**Tuning the mean nearest-neighbour distance of Sb2S3 (single layer) by share of S replaced by Se**

For Sb2S3 (single layer), the share of S replaced by Se is varied until the mean nearest-neighbour distance is 2.651 Å within 0.009 Å. All runs use PBE in VASP 6.6.1. The settings open to calculation are 0, 33.3, 50, 83.3 and 100 %, and no others.

Starting at 33.3 % gives 2.556 Å.

Too low, with no direction known from one run. A second run at 83.3 % yields 2.651 Å.

That is close enough to the target, so the search stops here.